Here is the search for a minimum direct gap of 1.3 eV, within 0.1 eV, among 12 crystals of space group P2_1/c. The minimum direct gap was calculated for one candidate at a time, with PW91 in GPAW. For the geometries, I used structures that had been relaxed with PBEsol beforehand.

The mean atomic mass of each candidate, which was already available, is shown in the table that follows.

| candidate | mean atomic mass (u) |
|---|---|
| SnTe2O6 | 52 |
| FeAsS | 54 |
| RuAsS | 69 |
| PbTe2O6 | 62 |
| ZrS2 | 52 |
| ZrSe2 | 83 |
| SiTe2O6 | 42 |
| ZrO2 | 41 |
| TiTe2O6 | 44 |
| OsAsS | 99 |
| CuTe2I | 111 |
| GeTe2O6 | 47 |

Within crystals of space group P2_1/c, earlier results point to a smaller minimum direct gap for those with a higher mean atomic mass in most cases, so I used that as a guide.

ZrSe2 was calculated first and gave a minimum direct gap of 0.6 eV. With the result too low, I turned to RuAsS, which has a lower mean atomic mass (69 u), and obtained 1.3 eV. So this is the crystal in question, and the search ended after two runs.